Going through crystals that contain lead to match a band gap

Let's search 16 crystals that contain lead for one whose band gap comes to 1.667 eV, within 0.100 eV, calculating one candidate at a time with HSE06@PBE in GPAW. Before any of these calculations, the crystal structures had been relaxed with PBE, which is another method. Each candidate comes with a known mean atomic mass:

| candidate | mean atomic mass (u) |
|---|---|
| Pb6Te3Se2S (C2) | 151.3 |
| SiGePbN4 (Pm) | 52.0 |
| PbCl2 (rutile) | 92.7 |
| CdPb2Te3 (P-3m1) | 151.6 |
| Pb6Te5Se (C2/m) | 163.3 |
| BaSn3Pb2O9 (P4/mmm) | 70.1 |
| NbPb2SbO6 (Amm2) | 72.5 |
| MgPbSeS (Pmm2) | 85.6 |
| CdPbTe2 (R3m) | 143.7 |
| YInPb2Te5 (P2_1) | 139.6 |
| WMoPb4O10 (Cm) | 79.3 |
| NbGaPb2O6 (P4/mmm) | 67.3 |
| GePb2SeS2 (P3m1) | 105.0 |
| TaAlPb2O6 (P4/mmm) | 71.8 |
| Ca3PbF8 (P4/mmm) | 40.0 |
| ZrSnPb2O6 (P4mm) | 72.0 |

Because earlier results for crystals that contain lead show a higher mean atomic mass mostly paired with a smaller band gap, the mean atomic mass guides which candidate to try.

The search opens with PbCl2, with a band gap of 3.950 eV. The value is too high. A crystal with a higher mean atomic mass is taken next, Pb6Te3Se2S (151.3 u), and gives 0.907 eV. Drawing a straight line through these two points, the target falls near a mean atomic mass of 136.7 u. Closest among the remaining crystals is YInPb2Te5 (139.6 u), which gives 1.711 eV. So the search is over, since this crystal is the one being looked for.